We seek the pressure for which the volume per atom of PdTe2 (CdI2 type) equals 22.971 Å³ within 0.100 Å³. The calculations are done with CHGNet 0.3.0 using the chgnet package. The set of possible settings was limited to 0, 2, 4 and 8 GPa.

We begin at 4 GPa. The result is 23.717 Å³.

The value obtained so far is too high. Since pressure lowers the volume per atom, the search moves to 8 GPa. This run gives 22.930 Å³.

This value meets the target of 22.971 Å³ within the tolerance. The search is complete.

The exact target of 22.971 Å³ would lie at roughly 7.79 GPa, by interpolation between the runs.